Among 15 crystals of two elements, we look for one with a minimum direct gap of 5.7 eV, within 0.1 eV. The minimum direct gap is calculated with PBE+D3 using GPAW, for one candidate after another. For each candidate, the mean nearest-neighbour distance is known from earlier calculations:

\begin{tabular}{lrr}
\hline
candidate & structure & mean nearest-neighbour distance (Å) \\
\hline
SnSe2 & CdI2 type & 2.73 \\
InTe & R3m & 2.82 \\
CdSe & zinc blende & 2.64 \\
InSe & P-6m2 & 2.66 \\
AgBr & zinc blende & 2.69 \\
SnO2 & I4\_1/amd & 2.07 \\
SrO & rock salt & 2.58 \\
CdSe & wurtzite & 2.64 \\
SiO2 & P6\_222 & 1.63 \\
GaSe & R3m & 2.47 \\
Li2Se & antifluorite & 2.56 \\
Sb2S3 & R-3m & 2.71 \\
AlP & zinc blende & 2.37 \\
Bi2Te3 & R-3m & 3.11 \\
ZnTe & P6\_422 & 2.67 \\
\hline
\end{tabular}

The choice is guided by earlier results for crystals of two elements. In these, a larger mean nearest-neighbour distance mostly comes with a smaller minimum direct gap. We begin with Li2Se. Its minimum direct gap comes out as 3.6 eV. As the value falls short of the target, a crystal with a smaller mean nearest-neighbour distance is chosen next. This is SnO2, at 2.07 Å, and the result is 1.9 eV. The rule of thumb does not hold for SnO2, whose result lies further from the target. Clearly more than the mean nearest-neighbour distance counts here, and we continue. As the value falls short of the target, a crystal with a smaller mean nearest-neighbour distance is chosen next. This is SiO2, at 1.63 Å, and the result is 5.7 eV. That is close enough to 5.7 eV, and the search ends with this crystal.